We want a crystal among 10 films that contain oxygen whose band gap is 1.3 eV to within 0.1 eV. Each candidate is calculated separately with revPBE in SIESTA 5.4.2.

Known mean nearest-neighbour distances from earlier calculations, one per candidate:

```json
[
  {"candidate": "TcO2(010)", "crystal structure": "P2_1/c", "film": "7.1 Å", "mean nearest-neighbour distance (Å)": 1.9370},
  {"candidate": "Nb2O5(100)", "crystal structure": "C2/m", "film": "12.9 Å", "mean nearest-neighbour distance (Å)": 1.8733},
  {"candidate": "YTaO4(100)", "crystal structure": "I-4m2", "film": "4.0 Å", "mean nearest-neighbour distance (Å)": 1.9726},
  {"candidate": "BaIrPbO4(001)", "crystal structure": "–", "film": "13 Å, Pb at the surface", "mean nearest-neighbour distance (Å)": 2.2237},
  {"candidate": "AuSb2O6(001)", "crystal structure": "–", "film": "7 Å, Sb at the surface", "mean nearest-neighbour distance (Å)": 2.1018},
  {"candidate": "HfGeO4(10-10)", "crystal structure": "P6_3mc", "film": "5.2 Å", "mean nearest-neighbour distance (Å)": 1.8091},
  {"candidate": "BaSrIrO4(001)", "crystal structure": "–", "film": "13 Å, Sr at the surface", "mean nearest-neighbour distance (Å)": 2.2279},
  {"candidate": "Ag2O(111)", "crystal structure": "–", "film": "8 Å, O at the surface", "mean nearest-neighbour distance (Å)": 2.1146},
  {"candidate": "TiO2(010)", "crystal structure": "Pnma", "film": "5.6 Å", "mean nearest-neighbour distance (Å)": 1.8279},
  {"candidate": "Ti3Sn3S2O10(010)", "crystal structure": "–", "film": "10 Å, S at the surface", "mean nearest-neighbour distance (Å)": 2.0556}
]
```

The choice follows a trend from earlier results for films that contain oxygen: where the mean nearest-neighbour distance is larger, the band gap is mostly smaller.

The first calculation, for Ag2O(111), gives a band gap of 0.7 eV. Since the value falls short of the target, we pick Ti3Sn3S2O10(010), with a smaller mean nearest-neighbour distance of 2.0556 Å. Its result is 0.0 eV. The rule of thumb fails for Ti3Sn3S2O10(010), whose result is further from the target. Since the mean nearest-neighbour distance does not tell the whole story, the search continues. To raise the value, the next choice has a smaller mean nearest-neighbour distance: TcO2(010), with 1.9370 Å, giving 0.0 eV. This is too low, so the next candidate has a smaller mean nearest-neighbour distance: HfGeO4(10-10), at 1.8091 Å. It gives 1.2 eV. This is the crystal the search was looking for. It took four runs.